At which pressure does the band gap of Zn3SeS2 (P6_3mc) reach 1.781 eV, to within 0.020 eV? Calculations with LDA in Quantum ESPRESSO 7.5 answer the question. The atomic positions and cell shapes were taken from PBEsol relaxations done beforehand. The available runs cover 0, 2, 4, 6 and 8 GPa and nothing in between.

The search opens at 0 GPa, where the result is 1.428 eV. The search began at one boundary of the settings, where the value proved too low. Moving to the only side left, it tries 2 GPa and finds 1.529 eV. The result is closer, but not yet at the target, so we continue to 4 GPa and get 1.620 eV. Drawing a straight line through the last two points puts the target near 7.5 GPa. The closest setting we can use is 8 GPa, and it yields 1.780 eV. With the target reached within the tolerance, no further runs are needed. In total the search took four runs.